Target: an electron affinity of 4.10 eV, within 0.02 eV, among 11 films that contain antimony. Each candidate is calculated separately with WC in GPAW 26.7.0. Lattice parameters and atomic positions come from an earlier relaxation with r2SCAN.

Earlier calculations give the following values of the band gap for the candidates.

| candidate | crystal structure | film | band gap (eV) |
|---|---|---|---|
| Al4InSb4P(100) | I-4 | 14.4 Å | 0.517 |
| Ga5Sb3As2(100) | Imm2 | 8.4 Å | 0.822 |
| B3SbAs2(11-20) | P3m1 | 3.5 Å | 1.160 |
| Al2InSb3(100) | I-4m2 | 11.1 Å | 0.533 |
| Ga3In2Sb5(100) | Imm2 | 6.7 Å | 0.240 |
| PbSbS2Br(100) | C2/m | 13.7 Å | 0.966 |
| InAlSb2(11-20) | P3m1 | 8.9 Å | 1.040 |
| Ge2BiSbTe5(010) | Cm | 12.1 Å | 0.658 |
| AlGaSbAs(11-20) | R3m | 8.3 Å | 0.847 |
| InSb(11-20) | wurtzite | 6.9 Å | 0.751 |
| GaSb(10-10) | wurtzite | 3.7 Å | 1.212 |

In earlier results for films that contain antimony, band gap and electron affinity mostly move in opposite directions, with a larger band gap corresponding to a smaller electron affinity. Candidates are chosen accordingly. Run 1: Ga5Sb3As2(100), electron affinity 3.80 eV. Below target, so the next choice is Ga3In2Sb5(100), with a smaller band gap of 0.240 eV. It yields 4.35 eV. A straight line through the previous two results gives a band gap of about 0.505 eV for the target. Next is Al4InSb4P(100) (0.517 eV), the nearest remaining, with 4.29 eV. Too high. Moving to a larger band gap, InSb(11-20) (0.751 eV) is calculated next and gives 4.10 eV. This crystal satisfies the tolerance for the target value 4.10 eV, which ends the search after four runs.